Goal: a bulk modulus of 164.6 GPa, within 7.0 GPa, among 10 crystals of space group C2/m. Candidates are calculated singly with PET-MAD-S 1.6+D3(BJ) in UPET.

Table: mean nearest-neighbour distance for each candidate, taken from earlier calculations.

| candidate | mean nearest-neighbour distance (Å) |
|---|---|
| Sc5AlN6 | 2.17 |
| Sn3Se2S4 | 2.59 |
| Sc5InN6 | 2.23 |
| Hf4TiSe10 | 2.63 |
| Y6AlInN8 | 2.32 |
| Zr4Hf3SnS16 | 2.55 |
| Sc5GaN6 | 2.19 |
| Sb4Se3S3 | 2.73 |
| Hf3Se2S4 | 2.56 |
| Rb4PdPtC4 | 2.14 |

Earlier results hold a useful trend for crystals of space group C2/m. Their bulk moduli mostly fall as their mean nearest-neighbour distances rise, so a larger mean nearest-neighbour distance points to a lower bulk modulus, and this guides the choice.

1. For the first candidate, Sn3Se2S4, the result is 37.3 GPa.
2. Below the target: the next choice is Sc5InN6, with a smaller mean nearest-neighbour distance of 2.23 Å, giving 198.8 GPa.
3. The linear estimate from the last two results places the target near a mean nearest-neighbour distance of 2.31 Å. The closest candidate left is Y6AlInN8 (2.32 Å), which yields 163.8 GPa.

The match is within the tolerance, so the search over crystals is complete.